Which of 10 crystals that contain titanium has a degree of spin polarisation near the Fermi level of 76 %, within 3 %? We calculate the degree of spin polarisation near the Fermi level one candidate at a time with LDA in Quantum ESPRESSO. Known values of the mean nearest-neighbour distance, taken from earlier calculations, are given for all candidates in the table.

| candidate | mean nearest-neighbour distance (Å) |
|---|---|
| TiCu (CsCl type) | 2.598 |
| TiMn2AuO4 (Pmmm) | 2.023 |
| TiClF (P6_3/mmc) | 2.069 |
| La2TiVO6 (Fm-3m) | 2.075 |
| HfTiVO6 (P3m1) | 2.018 |
| TiCrCN (P4/mmm) | 2.028 |
| TiNbO4 (P-4m2) | 1.954 |
| La2TiMnO6 (Fm-3m) | 2.049 |
| HfTiNbO6 (P3m1) | 2.074 |
| TiMnPb2O6 (P4/mmm) | 2.050 |

Earlier results for crystals that contain titanium show that those with a larger mean nearest-neighbour distance mostly have a lower degree of spin polarisation near the Fermi level. This guides the choice of candidates.

1. We start with La2TiMnO6, which gives 96 %.
2. With the result too high, we turn to La2TiVO6, which has a larger mean nearest-neighbour distance (2.075 Å). Result: 19 %.
3. Too low. Moving to a smaller mean nearest-neighbour distance, we try TiMnPb2O6 (2.050 Å) and get 90 %.
4. Above target, so we choose a larger mean nearest-neighbour distance. HfTiNbO6 (2.074 Å) gives 76 %.

HfTiNbO6 meets the target with 76 %, after four runs.